To establish the strain along [110] under uniaxial stress that gives CdSe (zinc blende) a uniaxial stress of -0.62 GPa, within 0.10 GPa, a series of optB86b-vdW calculations is run in VASP. Calculations are available only at -3, -1.5, +1.5 and +3 %.

The first run, at +3 %, gives 1.12 GPa. More stretching needs more tensile stress, as is known. As the value so far is too high, the search continues with -1.5 %, which produces -0.60 GPa. The value is thus close enough to the target of -0.62 GPa, and the search concludes.